We want to find the strain along [0001] under uniaxial stress at which Ti2CrN3 (P-3m1) has a maximum atomic spin moment of 2.638 μB, give or take 0.007 μB. The runs use PBE in CP2K 2026.2. You can choose from 0, +1.5, +3 and +4.5 %. Other settings cannot be run.

The first run, at 0 %, gives 2.500 μB. With the first run at the end of the range already too low, every remaining candidate lies on one side. The workflow picks +3 % and obtains 2.604 μB. The last two results, joined by a straight line, point to about +4.0 %. Running at the nearest available setting, +4.5 %, gives 2.642 μB. That is close enough to 2.638 μB, and the search ends after three runs.